Calculations with PET-MAD-S 1.6 in UPET 0.3.1, made for one candidate at a time, are used to identify which of 11 crystals of space group Cm has a shear modulus of 92 GPa, within 7 GPa.

Values of the volume per atom, taken from earlier calculations, are shown for every candidate in the table.

| candidate | volume per atom (Å³) |
|---|---|
| Al4GaSbP4 | 22.02 |
| AlIn5SbAs3P2 | 27.40 |
| Ta3NbAs4P4 | 17.04 |
| Mg3Zn2Cd3Se3S5 | 24.05 |
| In4BiSbP2 | 30.83 |
| TaVCN | 10.09 |
| Ta3VB4 | 10.74 |
| Al3GaSb3P | 26.90 |
| Ga3AsPN | 17.57 |
| TaNbAsP | 16.66 |
| Nb3AsP2 | 16.50 |

Guided by earlier results for crystals of space group Cm, in which a larger volume per atom mostly came with a lower shear modulus, the search picks its candidates accordingly.

1. The first candidate is AlIn5SbAs3P2, with a calculated shear modulus of 28 GPa.
2. Too low a result leads to Al4GaSbP4, a candidate with a smaller volume per atom (22.02 Å³). The calculation gives 42 GPa.
3. Since the result falls short of the target, the next candidate is TaNbAsP, with a smaller volume per atom of 16.66 Å³. Its result is 100 GPa.
4. According to a linear estimate from the last two results, the target corresponds to a volume per atom of about 17.40 Å³. The nearest remaining candidate is Ga3AsPN, at 17.57 Å³, which yields 59 GPa.
5. This is too low, so a crystal with a smaller volume per atom comes next: Ta3NbAs4P4, whose volume per atom is 17.04 Å³. It gives 88 GPa.

This crystal is therefore the one sought, and the search ends.